Selection by longitudinal speed of sound from crystals that contain bromine

This section searches 9 crystals that contain bromine for a longitudinal speed of sound of 2.88 km/s ± 0.03 km/s. Calculations use PET-MAD-S 1.6 in UPET, one candidate at a time. Each candidate is listed with its known mean atomic mass.

| candidate | structure | mean atomic mass (u) |
|---|---|---|
| SrHfBr2 | P-3m1 | 106.48 |
| CsSrBr2Cl | Pm | 83.16 |
| K2AgBr3 | P-3m1 | 70.96 |
| K2Na3Br5 | I4/mmm | 54.67 |
| Cs3RbBr4 | Im-3m | 100.48 |
| Cs2Pb2Br3Cl3 | Pmmm | 102.63 |
| Rb2SI3Br3 | R3m | 91.49 |
| Na2InBr2Cl | P3m1 | 59.34 |
| Ca3BBr3N2 | R32 | 44.31 |

Among crystals that contain bromine, a higher mean atomic mass has mostly gone with a lower longitudinal speed of sound in earlier results, and the search uses this.

For Rb2SI3Br3, the first candidate, the calculation gives 2.29 km/s.

This is too low, so a crystal with a lower mean atomic mass is next: Na2InBr2Cl, with 59.34 u. It gives 3.20 km/s.

Linear estimate from the last two results: mean atomic mass ≈ 70.65 u. Nearest remaining candidate: K2AgBr3 (70.96 u), result 2.92 km/s.

Too high. Next candidate with a higher mean atomic mass: CsSrBr2Cl (83.16 u), result 2.90 km/s.

This crystal is the one that was looked for.